Calculations with r2SCAN in the unnamed plane-wave code were used to find the strain along [110] under uniaxial stress giving AlCo (CsCl type) a mean nearest-neighbour distance of 2.443 Å, within 0.001 Å. Only the settings 0, +0.75, +1.5 and +2.25 % were available for the runs.

The search began at +1.5 %, which gave 2.440 Å.

The value was too low. With only one run, the direction was unknown, so a second run followed at +2.25 %, giving 2.437 Å.

The last two runs, joined by a straight line, met the target near +0.75 %. The next run used +0.75 %, as near as was available, and gave 2.442 Å.

The result fell within the tolerance, and no further runs were needed.